For AlTlH4 (I4/mcm), the biaxial strain in the (001) plane giving a density of 5.29 g/cm³ within 0.01 g/cm³ is located by calculations with CHGNet 0.3.0 in the chgnet package. Runs can be performed at 0, +1.5, +3 and +4.5 %, and at no other setting.

Starting at 0 %, the calculation returns 5.57 g/cm³. It is known that stretching a crystal usually lowers its density. As the value was too high, the search moved to +3 %, and the result was 5.36 g/cm³. A linear estimate based on the last two runs points to about +4.0 %, and the nearest available setting, +4.5 %, yields 5.29 g/cm³. This is within the tolerance, and the search was stopped after three runs.

The following table summarizes every run described in the text, in the sequence in which it was performed.

| strain (%) | density (g/cm³) |
|---|---|
| 0 | 5.57 |
| 3 | 5.36 |
| 4.5 | 5.29 |